The question is at which strain along [11-20] under uniaxial stress the transverse strain of BN (P6_3/mmc) reaches -0.25 %, within 0.02 %. Calculations with GFN1-xTB in tblite answer it. Runs are available only at the following settings: -1.6, -0.8, +0.8 and +1.6 %.

The search starts at -1.6 %. The value there is 0.24 %.

The result up to now is too high. The relevant fact is that a crystal that is stretched in one direction usually shrinks across it. This points toward +0.8 %. At +0.8 % the value is -0.12 %.

Drawing a straight line through the last two results gives about +1.67 %. The closest setting available is +1.6 %. It yields -0.24 %.

The result matches the target of -0.25 % within the tolerance. The search stops after three runs.

Every run is listed in the table that follows. The rows keep the order in which the runs were made.

<table>
<tr><th>strain (%)</th><th>transverse strain (%)</th></tr>
<tr><td>-1.6</td><td>0.24</td></tr>
<tr><td>0.8</td><td>-0.12</td></tr>
<tr><td>1.6</td><td>-0.24</td></tr>
</table>